The question was at which biaxial strain in the (111) plane the minimum direct gap of AlN (rock salt) reached 5.25 eV, within 0.06 eV. It was answered with PBEsol calculations in VASP 6.6.1. Runs were available for -2, -1, 0, +1 and +2 %, and only for these.

The run at 0 % came first and yielded 5.65 eV. The first value exceeded the target, and a second run at -2 % was needed to find the direction. It gave 6.04 eV. A linear estimate from the last two runs put the target at about +2.1 %. The run was made at +2 %, the closest setting available, and gave 4.91 eV. The straight line through the last two points crossed the target at about +0.8 %. At +1 %, the nearest setting, the result was 5.28 eV. This lay close enough to 5.25 eV, and the search was ended after four runs.